## On the biaxial strain in the (100) plane at which SiGe (Pmma) attains a set density

At which biaxial strain in the (100) plane does the density of SiGe (Pmma) come to 3.86 g/cm³, within 0.01 g/cm³? Calculations with PBEsol, run in VASP 6.6.1, are used to answer this. Calculations are possible at -1.2, 0, +1.2 and +2.4 % and at no other setting.

The first run is made at 0 %. Result: 3.93 g/cm³. The value so far is too high. Since stretching a crystal usually lowers its density, +1.2 % was run next. It gave 3.86 g/cm³. The target of 3.86 g/cm³ is met within the tolerance. The search is complete after two runs.